### Among crystals of space group P6_3/mmc that contain carbon: finding a crystal with a given density

The task was to find a crystal with a density of 10.32 g/cm³, within 0.40 g/cm³, among 11 crystals of space group P6_3/mmc that contain carbon. Calculations used PBE in ABINIT, one crystal after another. The mean atomic mass did not need calculating. It was known for all candidates, as follows.

```
candidate  mean atomic mass (u)
C                          12.0
TaC                        96.5
Nb4AlC3                    54.3
Nb2AsC                     68.2
Ti2CS                      35.0
AlW4C3                     99.8
Al5C3N                     20.5
Zr4AlC3                    53.5
Ta4AlC3                    98.4
V4AlC3                     33.3
TiC                        29.9
```

The choice followed earlier results for crystals of space group P6_3/mmc that contain carbon. In these, the density was mostly higher where the mean atomic mass was higher.

A first calculation on Nb4AlC3 gave a density of 6.92 g/cm³. This was too low. We picked TaC, with a higher mean atomic mass of 96.5 u. The result was 12.13 g/cm³. Too high. The next candidate needed a lower mean atomic mass. Nb2AsC had 68.2 u and gave 7.85 g/cm³. The search ended without a match. The results so far and the search rule put the wanted mean atomic mass between 68.2 u and 96.5 u. No untried candidate lay in that range. The closest result was that of TaC, at 12.13 g/cm³.